Our question: at what biaxial strain in the (100) plane does the minimum direct gap of TiSiO4 (I4_1md) reach 3.77 eV, within 0.01 eV? We answer it with GLLB-SC calculations in GPAW 26.7.0. Before these calculations, each structure was relaxed with PBE. Our choice is limited to -1.5, -0.75, 0, +0.75 and +1.5 %. Any other setting is outside what we can compute.

Our starting point is -1.5 %. There the value is 3.80 eV. We started at the extreme setting. The value was too high. So we can only move in one direction, and 0 % comes next. It gives 3.73 eV. Draw a straight line through the last two runs. It reaches the target at about -0.86 %. The nearest available setting is -0.75 %. It gives 3.77 eV. The result lies within the tolerance. The search is over after three runs.